Search over thickness of a film with (010) faces for a target ionisation energy of CaF2 (Pmc2_1)

The target was an ionisation energy of 9.686 eV, within 0.002 eV, for CaF2 (Pmc2_1), to be reached by choosing the thickness of a film with (010) faces. The calculations were done with HSE06@PBE in GPAW. Before these calculations, all structures were relaxed with r2SCAN. No runs were possible at settings other than 4.2, 8.3, 12.5 and 16.7 Å.

A first run was made at 8.3 Å, giving 9.712 eV. Since the result was too high and a single run did not show the direction, 16.7 Å was tried next. The value there was 9.681 eV. The target lay between the results at 8.3 Å and 16.7 Å, so the next run was at 12.5 Å, between them. It gave 9.685 eV. This met the target within the tolerance. In all, three runs were made.